# Screening crystals of space group R3 that contain selenium for a chosen Debye temperature

I looked for a crystal among 8 crystals of space group R3 that contain selenium whose Debye temperature is 222.56 K to within 3.00 K, computing one at a time with PBEsol in VASP.

The mean atomic mass is already known for each candidate:

```
candidate	mean atomic mass (u)
Sc2AlGaSe6	66
ScAl2InSe6	69
AlGa3Se6	71
Sc2GaInSe6	75
ZrCdAu6Se6	133
PdPt3Te3Se5	122
ScAlGa2Se6	69
PdPt3Te5Se3	131
```

Among crystals of space group R3 that contain selenium, those with a higher mean atomic mass have mostly had a lower Debye temperature in earlier results. That guides which candidate to try.

Starting with ZrCdAu6Se6: 109.91 K. Fell short. Next, AlGa3Se6, whose mean atomic mass is lower at 71 u, gives 252.65 K. Since the value is too high, the next candidate is Sc2GaInSe6, whose mean atomic mass is higher (75 u). Result: 240.27 K. Above the target. A higher mean atomic mass is tried with PdPt3Te3Se5 (122 u), which gives 221.60 K. That is the one, so no further candidates need to be checked.